Screening crystals that contain aluminium by their band gap

Here we search 8 crystals that contain aluminium for one whose band gap comes to 0.746 eV within 0.080 eV. Calculations with PBE+D3 in CP2K are run for one candidate at a time. Before these calculations, the structures had been relaxed with another method, PBE. To guide the search, we can use the mean atomic mass of each candidate, which is already known and given in the table.

| candidate | mean atomic mass (u) |
|---|---|
| AlGaInN3 (P3m1) | 42.3 |
| AlInO3 (R3c) | 38.0 |
| Al3Ga2InN6 (Cm) | 34.9 |
| Al2Ga8Sb6AsP3 (P1) | 75.5 |
| Ba5Al9 (R-3m) | 66.4 |
| InAlSb2 (R3m) | 96.3 |
| Al2Ga2Sb3As (C2) | 79.2 |
| AlGa2SbN2 (I-4m2) | 52.7 |

Among crystals that contain aluminium, earlier results show that the band gap is mostly smaller when the mean atomic mass is higher. This guided which candidate we tried.

The calculation for AlGa2SbN2, the first candidate, gives 0.000 eV. The result is below the target. Following the rule of thumb, we turn to a lower mean atomic mass and try Al3Ga2InN6 (34.9 u), which gives 2.024 eV. If the result changes linearly with the mean atomic mass through the last two points, the target lies at about 46.1 u. We therefore take AlGaInN3, whose mean atomic mass of 42.3 u is the closest left, and get 0.773 eV. This crystal is therefore the one we set out to find, with 0.746 eV as the target, and no further candidates needed checking.